In this section I try to find which of 11 crystals that contain titanium has an elastic constant C44 of 118 GPa to within 4 GPa, calculating the elastic constant C44 of one candidate after another with SevenNet-l3i5 in SevenNet 0.13.0.

The following table summarises the volume per atom of each candidate as known from earlier calculations.

| candidate | volume per atom (Å³) |
|---|---|
| TiCu (CsCl type) | 14.60 |
| HfTi2Pb3O9 (P4mm) | 14.16 |
| Ti2TaAl3 (P4/mmm) | 16.54 |
| La2TiZnO6 (Fm-3m) | 12.44 |
| TiV4CN4 (P3m1) | 8.95 |
| TiSiO4 (I4_1md) | 9.34 |
| TiAlCoPt (P4mm) | 13.94 |
| TiMnPb2O6 (P4/mmm) | 12.26 |
| Ti2Nb3WN6 (P3m1) | 10.48 |
| ZrHfTiN3 (I4mm) | 11.32 |
| NaTi2BiO6 (P4/mmm) | 11.86 |

Among crystals that contain titanium, previous results suggest that when the volume per atom is larger, the elastic constant C44 is mostly lower, so this relation was used to select candidates. The first candidate is TiMnPb2O6, whose elastic constant C44 comes out as 82 GPa. The value is below the target, so the search moves to a candidate with a smaller volume per atom. This is Ti2Nb3WN6, whose volume per atom is 10.48 Å³, and it gives 26 GPa. Against the rule of thumb, Ti2Nb3WN6 moved the result further from the target, which shows that the volume per atom alone does not decide the outcome, and the search goes on. Since the result is too low, I chose a crystal with a smaller volume per atom next, namely TiV4CN4 (8.95 Å³), and it gives 117 GPa. As this falls within the allowed deviation from 118 GPa, this crystal is the one that was sought, and the search stopped here.